**Screening crystals that contain sodium for a chosen value of longitudinal speed of sound**

Using PET-MAD-S 1.6 in UPET 0.3.1, we calculate the longitudinal speed of sound of 12 crystals that contain sodium one at a time until one reaches 4.71 km/s, within 0.09 km/s.

Each candidate has already had its mean nearest-neighbour distance calculated, and these earlier results are summarised below.

<table>
<tr><th>candidate</th><th>structure</th><th>mean nearest-neighbour distance (Å)</th></tr>
<tr><td>KNaI2</td><td>R-3m</td><td>3.318</td></tr>
<tr><td>Na2SrCdSb2</td><td>Pmc2_1</td><td>3.092</td></tr>
<tr><td>NaAsF4</td><td>Cmmm</td><td>2.073</td></tr>
<tr><td>Na3Sc3Ag6As4P2</td><td>P321</td><td>2.693</td></tr>
<tr><td>NaCo2AgO4</td><td>C2/m</td><td>2.039</td></tr>
<tr><td>NaIn3</td><td>Cu3Au type</td><td>3.287</td></tr>
<tr><td>Na2CdGe</td><td>F-43m</td><td>3.021</td></tr>
<tr><td>K2Na3Br5</td><td>I4/mmm</td><td>2.983</td></tr>
<tr><td>NaCuAs</td><td>P6_3/mmc</td><td>2.605</td></tr>
<tr><td>NaLiGa2Te4</td><td>I-4</td><td>2.704</td></tr>
<tr><td>NaNbSeS</td><td>P-6m2</td><td>2.628</td></tr>
<tr><td>NaTlF4</td><td>R-3m</td><td>2.226</td></tr>
</table>

To decide which candidate to try, we rely on earlier results for crystals that contain sodium, in which those with a larger mean nearest-neighbour distance mostly have a lower longitudinal speed of sound.

For the first candidate, K2Na3Br5, the calculation gives 3.35 km/s. The value is too low. A smaller mean nearest-neighbour distance should help, so we take NaTlF4, whose mean nearest-neighbour distance is 2.226 Å, and obtain 3.94 km/s. That is too low, so the next candidate should have a smaller mean nearest-neighbour distance: NaCo2AgO4, with 2.039 Å, which gives 6.06 km/s. Drawing a straight line through the last two results, we expect the target near a mean nearest-neighbour distance of 2.158 Å. The closest remaining candidate is NaAsF4 (2.073 Å), which yields 4.73 km/s. The search is thus finished after four runs, since this crystal is the one we set out to find.